This search covers 11 crystals of space group P3m1. The aim is a longitudinal speed of sound of 2.57 km/s, with a tolerance of 0.20 km/s, and the longitudinal speed of sound is computed with PET-OMat-S in UPET for one candidate at a time.

Below is the mean atomic mass of each candidate, which is available before any of the new calculations.

\begin{tabular}{lr}
\hline
candidate & mean atomic mass (u) \\
\hline
YAuSe2 & 111 \\
ZrHfTi4N6 & 45 \\
TiMoN & 53 \\
SiGe3Pb2 & 110 \\
ZrTaC & 95 \\
Al3CoNiCu & 44 \\
AlGa2Sb2As & 81 \\
HfTaVN3 & 75 \\
Si5Ge5Pb2 & 76 \\
TaCrMo4N6 & 58 \\
W3Mo5N8 & 71 \\
\hline
\end{tabular}

Within crystals of space group P3m1, earlier results link a higher mean atomic mass to a lower longitudinal speed of sound in most cases. This relation shapes the choice of candidates.

For the first candidate, TaCrMo4N6, the result is 7.67 km/s.

Since the value is too high, we picked YAuSe2, which has a higher mean atomic mass of 111 u. The result is 2.54 km/s.

With this value inside the tolerance, the search is complete and this crystal is the answer.